Determination of the biaxial strain in the plane normal to [111] at which Cu (fcc) attains a specified energy above the undeformed crystal

A value of the biaxial strain in the plane normal to [111] is sought for which Cu (fcc) has an energy above the undeformed crystal of 6.6 meV/atom, within 0.8 meV/atom. The energy above the undeformed crystal is calculated with r2SCAN using the unnamed code. Calculations are available only at the settings -2.5, -1.67, -1.25, -0.83 and -0.42 %.

The search is begun at -0.42 %, where 0.4 meV/atom is found. Because the energy rises as the crystal is deformed further, a value that is too low indicates on which side the search should continue. Accordingly, -1.25 % is tried next, and 3.7 meV/atom is obtained. Since the target was approached but not reached, the search is continued to -1.67 %, where 6.8 meV/atom is obtained. The target of 6.6 meV/atom is thus reached at -1.67 %, with 6.8 meV/atom.